Among 12 crystals that contain carbon, one with a Young's modulus of 52 GPa, to within 10 GPa, is sought. Each candidate is calculated in turn with PBE in the unnamed plane-wave code. For each candidate, the volume per atom is known from earlier calculations:

| candidate | structure | volume per atom (Å³) |
|---|---|---|
| Si7SnC8 | Pm | 11.163 |
| SiC | R3m | 10.498 |
| HfAlWC | R3m | 15.017 |
| GaFe3C | Pm-3m | 10.632 |
| Zr2NbMoC4 | C2/m | 11.805 |
| Si2GeSn3C6 | Cm | 13.678 |
| ScNbC2 | R-3m | 11.780 |
| Si10SnC | Cm | 19.547 |
| TiNb3C2N2 | P-6m2 | 10.726 |
| Zr4C3N | Pm-3m | 12.817 |
| Si7C | P-43m | 17.530 |
| Ge2Pb3C | P3m1 | 28.668 |

Earlier results for crystals that contain carbon show that those with a larger volume per atom mostly have a lower Young's modulus. This trend guided the choice of candidates.

Zr2NbMoC4 comes first and gives a Young's modulus of 457 GPa. This is too high, so a crystal with a larger volume per atom is next: Ge2Pb3C, at 28.668 Å³. It gives 47 GPa. This is the crystal that was looked for, and the search ends.